Maximum zone-centre vibration frequency of CsCl (CsCl type) as a function of share of Cl replaced by Br

For CsCl (CsCl type), the share of Cl replaced by Br is sought at which the maximum zone-centre vibration frequency equals 115 cm⁻¹, with a tolerance of 2 cm⁻¹. The values are obtained from calculations with PBEsol in VASP. Only the settings 0, 25, 50, 75 and 100 % are accessible to calculation.

A first calculation is carried out at 50 % and returns 99 cm⁻¹.

As the value is too low and the direction of change is not yet known, a second run at 100 % is performed, with a result of 81 cm⁻¹.

The last two runs, joined by a straight line, indicate the target at roughly 6 %. The closest setting that can be used is 0 %, where the result is 115 cm⁻¹.

The result is therefore close enough to the target of 115 cm⁻¹, and the search ends after three runs.